Target: ionisation energy of 8.032 eV, tolerance 0.200 eV, among 12 films with (001) faces that contain oxygen. Ionisation energy is computed per candidate, using PBEsol in Quantum ESPRESSO. Mean nearest-neighbour distance of the candidates, from earlier calculations:

| candidate | crystal structure | film | mean nearest-neighbour distance (Å) |
|---|---|---|---|
| Sr2PdO3(001) | – | 13 Å, Sr at the surface | 2.168 |
| ZrSO(001) | P2_13 | 11.4 Å | 2.177 |
| ScTaO4(001) | C2/m | 19.5 Å | 1.932 |
| BaSrPdO3(001) | – | 13 Å, Ba at the surface | 2.201 |
| Ta2ZnO6(001) | P4_2/mnm | 4.6 Å | 1.846 |
| GaInO3(001) | C2/m | 11.8 Å | 1.895 |
| AlPO4(001) | P2_1 | 13.4 Å | 1.571 |
| CaTiO3(001) | Pnma | 8.0 Å | 1.957 |
| Ba2PbO4(001) | I4/mmm | 19.9 Å | 2.289 |
| ScNbO4(001) | P2/c | 7.6 Å | 1.913 |
| AgReO4(001) | I4_1/a | 8.5 Å | 1.859 |
| MgSiO3(001) | C2/c | 9.8 Å | 1.686 |

Earlier results for films with (001) faces that contain oxygen show that a larger mean nearest-neighbour distance mostly comes with a lower ionisation energy. This guides the choice of candidate. Starting with Sr2PdO3(001), the ionisation energy comes out as 2.860 eV. This lies below the target. A crystal with a smaller mean nearest-neighbour distance is tried next: AlPO4(001), at 1.571 Å. The result is 7.843 eV. Target met. This crystal ends the search after two runs.